At which biaxial strain in the (010) plane does the electronic permittivity of GaAl3N4 (Pm) reach 4.43, within 0.01? This was determined by r2SCAN calculations in the unnamed code. Runs can be carried out at -2, -1, 0, +1 and +2 % and at no other settings.

The first run, at 0 %, gives 4.47.

The value is too high. To establish which way to move, a further run is made at +1 %, with the result 4.51.

The last two runs, joined by a straight line, point to approximately -1.0 %. At -1 %, the closest available setting, the value is 4.45.

According to a straight line through the last two values, the target should be met at roughly -1.7 %. The run at -2 %, the nearest setting available, gives 4.43.

The tolerance is satisfied with this run, which concludes the search after four runs.